## Which of the crystals of space group R3m that contain sulfur had the elastic constant C11 we wanted

The search ran over 12 crystals of space group R3m that contain sulfur, looking for an elastic constant C11 of 133.6 GPa within 3.0 GPa. Candidates were calculated one after another with PET-OMat-S+D3(BJ) in UPET. From earlier calculations we already had the mean nearest-neighbour distance of each candidate, listed below.

```
candidate	mean nearest-neighbour distance (Å)
In8TeSe6S	2.6481
Cd4Te2SeS	2.6694
Zn3BeSeS3	2.2150
SbAsTe2S	2.8357
Zn7Se2S5	2.3490
BiSbSe2S	2.8081
ZnBe3Te2S2	2.2548
CdSnS2	2.5496
Ga2TeS	2.4795
Ga4Se3S	2.4400
Cd3HgSe3S	2.5936
BiSb3S6	2.7170
```

For crystals of space group R3m that contain sulfur, earlier results suggested that when the mean nearest-neighbour distance was larger, the elastic constant C11 was mostly lower. That steered the choice. We started with Zn7Se2S5, which gave 123.8 GPa. To bring the value up, the next pick had a smaller mean nearest-neighbour distance. It was ZnBe3Te2S2, whose mean nearest-neighbour distance was 2.2548 Å, and the result was 132.8 GPa. This was the crystal we wanted, so we stopped there.